For SiGe (Pmma), the biaxial strain in the (001) plane giving a strain normal to the plane of 1.061 % within 0.100 % is located with GFN1-xTB calculations in tblite 0.8.0. Results can be obtained at -1, -0.5, +0.5 and +1 % and at no intermediate or additional settings.

Starting at +1 %, the result is -1.027 %. It is known that a crystal that is stretched in a plane usually gets thinner across it. With the current value too low, +0.5 % was therefore chosen next, and -0.509 % was obtained. A linear estimate from the last two runs puts the target near -1.02 %. At -1 %, the closest setting available, 1.005 % is obtained. This result lies within the tolerance of the target value, so no further runs were made.

The table below gives every run described above, in the sequence in which the runs were carried out.

| strain (%) | normal strain (%) |
|---|---|
| 1 | -1.027 |
| 0.5 | -0.509 |
| -1 | 1.005 |